**Finding the share of Ti replaced by Zr at which HfTi3O8 (C2/m) reaches a given mean nearest-neighbour distance**

Which share of Ti replaced by Zr gives HfTi3O8 (C2/m) a mean nearest-neighbour distance of 1.9710 Å, to within 0.0040 Å? Calculations with AM05 in VASP 6.6.1 are used to find out. Consider only 0, 33.3, 66.7 and 100 %, since runs at any other setting are not possible here.

At 0 %, the calculation yields 1.9601 Å.

At the outermost setting the value is too low. The remaining candidates all lie on one side, and the next is 33.3 %. This run gives 1.9713 Å.

The tolerance is satisfied, and the search is complete.

The exact value 1.9710 Å corresponds, by interpolation between runs, to about 32.4 %.